**Finding a crystal with a chosen band gap among crystals that contain cadmium**

Consider 12 crystals that contain cadmium. Using SCAN in VASP 6.6.1, we calculate the band gap candidate by candidate until one reaches 1.749 eV within 0.100 eV. We start from structures that had already been relaxed with PBEsol. For each candidate we already know the mean atomic mass, as shown in the following table.

| candidate | structure | mean atomic mass (u) |
|---|---|---|
| Ta2Cd2O7 | Fd-3m | 64 |
| Cd4Se3S | P4/mmm | 90 |
| ZnCdSi2O6 | R3 | 33 |
| MgGa2In2CdO8 | Pm | 45 |
| MnCdTeSe | R3m | 93 |
| CdAg2 | I4/mmm | 109 |
| GaCdCu | Pmmm | 82 |
| InCdPtPb | F-43m | 157 |
| CdSnO3 | Cm | 56 |
| CdTe | zinc blende | 120 |
| MgCdW2O6 | Pmn2_1 | 60 |
| Al3InCd2O8 | Cm | 39 |

Earlier results for crystals that contain cadmium show that mean atomic mass and band gap mostly move in opposite directions, so that a higher mean atomic mass tends to go with a smaller value of band gap. We use this to guide the choice among the candidates.

Beginning with CdSnO3, we find 0.627 eV.

That falls short, so we pick a candidate with a lower mean atomic mass, namely ZnCdSi2O6 (33 u), which yields 3.614 eV.

If the last two results are joined by a straight line, the target falls at a mean atomic mass of about 47 u. The remaining candidate closest to this is MgGa2In2CdO8, with 45 u, and we find 1.746 eV.

The result meets the condition, so this is the crystal sought, found after three runs.